To find the biaxial strain in the (0001) plane at which Ta2NbN3 (P-62m) has a volume per atom of 10.60 Å³, within 0.02 Å³, a series of PBEsol calculations was run in SIESTA. Only the settings -1.5, -1, -0.5 and 0 % were available for the runs.

The first run, at -1.5 %, gives 10.39 Å³.

At this point the result is too low. It is known that stretching a crystal usually gives it more volume. This points the search toward -0.5 %, where the value is 10.56 Å³.

The result moved toward the target without reaching it, and we continue to 0 %, which yields 10.65 Å³.

Both neighbouring settings, -0.5 % and 0 %, miss the tolerance, although the target of 10.60 Å³ lies between their results. The search therefore reports -0.5 % as the closest, with 10.56 Å³. Interpolating linearly between the two results gives an estimate of about -0.28 %.